## Tuning the density of TiB2 (P6/mmm) through the pressure

Which pressure brings the density of TiB2 (P6/mmm) to 4.94 g/cm³, give or take 0.04 g/cm³? Runs with PBE in the unnamed plane-wave code settle it. The available runs cover -2, -1, 0, 0.9, 2.1, 3, 4.5, 7, 9, 15, 22.5, 30, 50, 75 and 100 GPa and nothing in between.

A first run at 50 GPa returns 5.22 g/cm³. The value so far is too high. Since pressure raises the density, the next setting to try is 3 GPa, which gives 4.55 g/cm³. Treating the change between the last two runs as linear, we expect the target near 30.36 GPa. The run at 30 GPa, the nearest available, gives 4.96 g/cm³. The value meets the target of 4.94 g/cm³ within the tolerance. The search is complete after three runs.